Determination of the strain along [100] under uniaxial stress at which TaNb3As2P2 (Cm) attains a given volume per atom

Calculations with PET-OMat-S in UPET 0.3.1 are used to determine the strain along [100] under uniaxial stress at which the volume per atom of TaNb3As2P2 (Cm) equals 16.88 Å³, within 0.01 Å³. Only a limited set of settings is available for the calculations, namely -0.8, 0, +0.8 and +1.6 %.

First, the calculation is carried out at +0.8 %. The result is 17.01 Å³.

The next setting is fixed by the observation that stretching a crystal usually gives it more volume. As the present value is too high, the run is made at -0.8 %. It gives 16.88 Å³. This is within the tolerance, and the search is ended.